## Which of the crystals that contain gallium has the wanted bulk modulus

Using r2SCAN+rVV10 in the unnamed plane-wave code, we calculate the bulk modulus of 9 crystals that contain gallium one at a time until one lies within 3.0 GPa of 219.0 GPa.

The table below lists the mean nearest-neighbour distance of each candidate from earlier calculations.

```json
[
  {"candidate": "AlGaSbAs", "structure": "R3m", "mean nearest-neighbour distance (Å)": 2.5029},
  {"candidate": "GaBO3", "structure": "R-3c", "mean nearest-neighbour distance (Å)": 1.4981},
  {"candidate": "GaAlSb2", "structure": "P-4m2", "mean nearest-neighbour distance (Å)": 2.6533},
  {"candidate": "GaInCu2Se4", "structure": "I-42m", "mean nearest-neighbour distance (Å)": 2.4288},
  {"candidate": "Al2GaAs3", "structure": "Cmc2_1", "mean nearest-neighbour distance (Å)": 2.4473},
  {"candidate": "AlGaPN", "structure": "P3m1", "mean nearest-neighbour distance (Å)": 2.0306},
  {"candidate": "Ga2CoS4", "structure": "P-3m1", "mean nearest-neighbour distance (Å)": 2.2683},
  {"candidate": "Ga2Te2S", "structure": "Cc", "mean nearest-neighbour distance (Å)": 2.4338},
  {"candidate": "GaIn3Se3S", "structure": "P3m1", "mean nearest-neighbour distance (Å)": 2.5696}
]
```

Earlier results for crystals that contain gallium show that those with a larger mean nearest-neighbour distance mostly have a lower bulk modulus. This guides the choice of the next candidate. For Ga2Te2S, the first candidate, the calculation gives 31.6 GPa. The result falls short of the target. We pick a crystal with a smaller mean nearest-neighbour distance, GaBO3 at 1.4981 Å, and obtain 220.4 GPa. The result matches the target of 219.0 GPa, so this is the crystal sought. The search ends after two runs.